**Finding the strain along [001] under uniaxial stress at which ZrNb5CN5 (P4mm) has the wanted transverse strain**

Using PBEsol in VASP 6.6.1, we search for the strain along [001] under uniaxial stress that brings the transverse strain of ZrNb5CN5 (P4mm) to 0.236 %, accepting any result within 0.040 %. The available settings are -1.6, -0.8, +0.8 and +1.6 %, and any answer must come from this list.

The search begins at -0.8 %, with a result of 0.134 %.

Our current value was too low. Physics helps here: a crystal that is stretched in one direction usually shrinks across it. That fixes the side of the next setting, -1.6 %, and the run there gave 0.263 %.

That meets the target of 0.236 % within the tolerance, which ends the search after two runs.

Between the runs, an interpolation suggests that 0.236 % would be hit at about -1.433 %.